Calculations with PBE in VASP 6.6.1 were used to determine the share of Co replaced by Ru for which Co (fcc) reaches a lattice parameter a of 3.7291 Å, within 0.0100 Å. Calculations are available only at 0, 25, 50, 75 and 100 %, so the answer is limited to these settings.

The first run, at 0 %, gives 3.5163 Å. With the first run at an extreme setting giving too low a value, there was only one way to go, and 50 % was run next, giving 3.6544 Å. A straight line through the last two runs reaches the target at about 77 %. The nearest available setting is 75 %, which gives 3.7319 Å. This is within the tolerance, which ends the search after three runs.